Here we search for the strain along [010] under uniaxial stress at which the band gap of In2ICl (Amm2) equals 1.459 eV to within 0.009 eV, using HSE06@PBE in GPAW 26.7.0. The crystal structures used here had been relaxed beforehand with rev-vdW-DF2. We can only run the calculation at -1.5, -0.75, 0, +0.75 and +1.5 %.

We start at 0 %, which gives 1.371 eV.
The result is too low, and with just one run the direction is unclear. We therefore try +1.5 %, which gives 1.286 eV.
Drawing a straight line through the last two results puts the target at about −1.55 %. We run at −1.5 %, the closest setting available, and get 1.465 eV.
The run at −1.5 % gives 1.465 eV, which meets the target. The search took three runs.